We determine the biaxial strain in the (010) plane for which the volume per atom of Si4Ge2C (Cm) equals 17.266 Å³ within 0.050 Å³, and we do so by running PET-OMAD-S calculations in UPET 0.3.1. Our runs are limited to the settings -3, -2, -1 and 0 %.

We begin with a run at 0 %, which gives 17.401 Å³. The current value is too high, and stretching a crystal usually gives it more volume. The next setting is therefore −1 %. It returns 17.173 Å³. Settings −1 % and 0 % sit next to each other, and their results enclose 17.266 Å³. Neither one is close enough, so the search ends without a match. The nearest result comes from −1 % (17.173 Å³). Interpolating linearly between them gives about −0.6 %.